The question is which of 11 crystals that contain iridium has a maximum zone-centre phonon frequency without LO shift of 758.93 cm⁻¹, within 20.00 cm⁻¹. I calculate the maximum zone-centre phonon frequency without LO shift for one candidate at a time with vdW-DF-cx in SIESTA.

Known values of the volume per atom, from earlier calculations, for each candidate:

```json
[
  {"candidate": "CuIr", "structure": "P4/mmm", "volume per atom (Å³)": 13.08},
  {"candidate": "InCuAgIr", "structure": "Pmmm", "volume per atom (Å³)": 15.59},
  {"candidate": "IrO2", "structure": "rutile", "volume per atom (Å³)": 10.60},
  {"candidate": "KLuIrO4", "structure": "I4mm", "volume per atom (Å³)": 12.89},
  {"candidate": "GaIr", "structure": "CsCl type", "volume per atom (Å³)": 14.13},
  {"candidate": "MgIr2Si", "structure": "Heusler", "volume per atom (Å³)": 13.52},
  {"candidate": "MgIr2Ge", "structure": "Heusler", "volume per atom (Å³)": 14.36},
  {"candidate": "RhIr", "structure": "P4/mmm", "volume per atom (Å³)": 13.87},
  {"candidate": "CuIr", "structure": "WC type", "volume per atom (Å³)": 13.18},
  {"candidate": "TiIrO4", "structure": "Cmmm", "volume per atom (Å³)": 10.62},
  {"candidate": "AlIr", "structure": "CsCl type", "volume per atom (Å³)": 13.57}
]
```

Guide for the search: among crystals that contain iridium, earlier results show that a larger volume per atom mostly comes with a lower maximum zone-centre phonon frequency without LO shift.

My first calculation is for MgIr2Ge. It gives 358.48 cm⁻¹. The value is below the target. I move to KLuIrO4, whose volume per atom is smaller (12.89 Å³), and obtain 715.56 cm⁻¹. Too low. The next candidate has a smaller volume per atom: TiIrO4 (10.62 Å³). The result is 776.33 cm⁻¹. This crystal is the one I was looking for, so the search ends here.